Aim: find the share of Ca replaced by Pb at which CaF2 (fluorite) has a maximum zone-centre vibration frequency of 338 cm⁻¹ (tolerance 4 cm⁻¹). Method: PET-MAD-S 1.6, run in UPET 0.3.1. Calculations are limited to the settings 0, 25, 50, 75 and 100 %.

At 0 % the result is 387 cm⁻¹. An end setting was used first and its value is too high. Only one side is left to search, and 25 % comes next, with 384 cm⁻¹. Moving on in the same direction to 50 %, since the last step fell short, gives 359 cm⁻¹. From a linear estimate the target lies at about 71 %. The run at 75 %, as near as is available, gives 335 cm⁻¹. That meets the target of 338 cm⁻¹ within tolerance. No further runs needed.